# Selecting among crystals that contain magnesium by formation energy

Among 11 crystals that contain magnesium, we seek one with a formation energy of -1.82 eV/atom, allowing a deviation of 0.06 eV/atom. Each candidate is calculated separately with MACE-MPA-0, using MACE 0.3.16. Values of the mean nearest-neighbour distance for all candidates, taken from earlier calculations, appear in the following table.

| candidate | structure | mean nearest-neighbour distance (Å) |
|---|---|---|
| NaMg4As2P | P4/mmm | 2.7580 |
| Mg2Hg3Te5 | Imm2 | 2.8433 |
| Mg4ZrHfO8 | C2/m | 2.0531 |
| MgCu2SiSe4 | P-3m1 | 2.3519 |
| EuMg2Sb2 | P-3m1 | 2.9671 |
| MgSnO2 | Pm | 2.0506 |
| BaMgAsCl | P4/nmm | 2.6955 |
| MgZnS2 | R3m | 2.3835 |
| Mg4Zn3HgTe6Se2 | Cm | 2.6532 |
| Li2Mg2Pb2O5 | P-3m1 | 2.2364 |
| Mg2HgS3 | P3m1 | 2.4969 |

Since earlier results for crystals that contain magnesium show that those with a larger mean nearest-neighbour distance mostly also have a higher formation energy, the mean nearest-neighbour distance served as a guide in choosing the next candidate.

The search begins with BaMgAsCl, and the calculation gives -1.34 eV/atom. That result is too high, so the next candidate is a crystal with a smaller mean nearest-neighbour distance: Mg2HgS3, whose mean nearest-neighbour distance is 2.4969 Å. It gives -0.98 eV/atom. With Mg2HgS3, the result moved the wrong way despite the rule of thumb, so other factors besides the mean nearest-neighbour distance play a part. The search is continued. Being above the target, this calls for a smaller mean nearest-neighbour distance. The next candidate is therefore Li2Mg2Pb2O5, whose mean nearest-neighbour distance of 2.2364 Å leads to -1.81 eV/atom. This crystal is therefore the one the search was looking for, found after three runs.